The aim is to find the biaxial strain in its plane that brings the band gap of GeSnI4 (single layer) to 1.810 eV, to within 0.007 eV. Calculations use PBEsol+D3 in SIESTA 5.4.2. All crystal structures used here come from an earlier relaxation with PBE. We can run at -1.5, -0.75, 0, +0.75 and +1.5 % only.

The first run, at -0.75 %, gives 1.910 eV.

The value is above the target. With only one point, the direction is unclear, so we try +0.75 % and get 1.842 eV.

Linearly, the last two runs point to about +1.46 %. Running at +1.5 %, the nearest available, yields 1.813 eV.

This lies within the tolerance of the target, so the search ends after three runs.